For HfTiSi2Ge2 (F222), the strain along [100] under uniaxial stress is sought at which the volume per atom equals 15.908 Å³, with a tolerance of 0.020 Å³. The values are obtained from calculations with PET-OMat-S in UPET. Results can be obtained at -3, -2, -1 and 0 %, and at no other settings.

At −3 %, the first run produces a value of 15.871 Å³.

The result so far is too low. The relation that stretching a crystal usually gives it more volume determines the side on which the search continues, and the calculation at −2 % yields 15.972 Å³. Between the neighbouring settings −3 % and −2 % the computed value passes through the target of 15.908 Å³, but neither calculation comes within the tolerance. The best available result is that of −3 %, at 15.871 Å³, while a linear estimate between the two places the target near −2.6 %.